Runs with PET-MAD-S 1.6 in UPET determine at which biaxial strain in the (010) plane the volume per atom of SiGePb2O8 (Cmm2) equals 11.19 Å³, within 0.01 Å³. Only the settings 0, +0.5, +1 and +1.5 % are available for runs.

The first run, at 0 %, gives 11.10 Å³. Because stretching a crystal usually gives it more volume, a result that is too low points to +0.5 % as the next setting. That run gives 11.18 Å³. This lies within the tolerance of the target, so the search ends here.